## Target density within crystals of four elements

This search goes through 14 crystals of four elements looking for a density of 4.81 g/cm³ (tolerance 0.20 g/cm³). Each candidate is calculated on its own, using LDA in Quantum ESPRESSO 7.5. We already have the mean atomic mass for all candidates, listed here:

```
candidate            mean atomic mass (u)
SrNbSeO2 (P4/mmm)                      58
La4MgP4O (P-43m)                       72
Ca2CuCl2O2 (I4/mmm)                    35
CdNi4HgO8 (F-43m)                      48
KLi4TaO5 (P-1)                         30
Ti5AlRuC3 (R3m)                        40
HfMoTeS3 (P3m1)                        83
InCd2AgSe4 (I-42m)                     95
Ca2TiGeN4 (I-4)                        32
Hf2GeSnC2 (P3m1)                       95
HfTiAsC (P4/mmm)                       78
Zr3Al3Cu2Pt (P-62m)                    75
Zr10SiSb6As (P-31m)                    97
Ca2FeCoO6 (Fm-3m)                      29
```

Earlier results for crystals of four elements show that those with a higher mean atomic mass mostly have a higher density, which helps pick the next candidate. First candidate: HfTiAsC, with a density of 8.85 g/cm³. The last result is above the target, so the search moves to a lower mean atomic mass. Ca2FeCoO6, with 29 u, gives 4.92 g/cm³. This is the crystal we were looking for, found after two runs.